To find which of 14 crystals that contain hafnium reaches a volume per atom of 20.4 Å³, to within 0.4 Å³, the candidates go through PET-MAD-S 1.6 calculations in UPET one at a time.

The following table lists the known mean atomic mass of each candidate.

```
candidate   structure  mean atomic mass (u)
HfCu2WO6          R-3                    59
Cs2HfF6         P-3m1                    62
Zr3HfN4        I4/mmm                    64
Hf3Mo3CN5        P2/m                    75
HfNbVN3          Imm2                    61
Hf3Si3N8           C2                    52
ZrHf2Al          Pmm2                   119
HfTi5C3N3          Cm                    41
HfH2         fluorite                    60
HfP          P6_3/mmc                   105
HfNbSi2C4        P3m1                    47
Hf2Au          I4/mmm                   185
HfSi2SnO8       I-4m2                    40
SrCaZrHfO6      F-43m                    49
```

Within crystals that contain hafnium, earlier results link a higher mean atomic mass to a larger volume per atom in most cases. That link steers the choice.

We begin with HfNbVN3. Its volume per atom comes out as 10.5 Å³.

Since the result is too low, the search turns to Hf2Au, whose mean atomic mass is higher at 185 u. Its result is 20.2 Å³.

This crystal meets the target, and the search stops here.